Target: a density of states near the Fermi level of 0.445 states/eV per atom for WMoSi2Ge2 (Cmmm), within 0.010 states/eV per atom. Setting varied: thickness of a film with (010) faces. Each run is calculated with PBE in CP2K. The set of permitted settings is limited to 4, 8.1, 12.1 and 16.2 Å.

At 4 Å, the first run yields 1.097 states/eV per atom. With the first run at an end of the range and its value too high, only one direction is left to explore. The workflow continues with 8.1 Å: 0.441 states/eV per atom. The result matches the target 0.445 states/eV per atom within the tolerance, so no further runs are needed.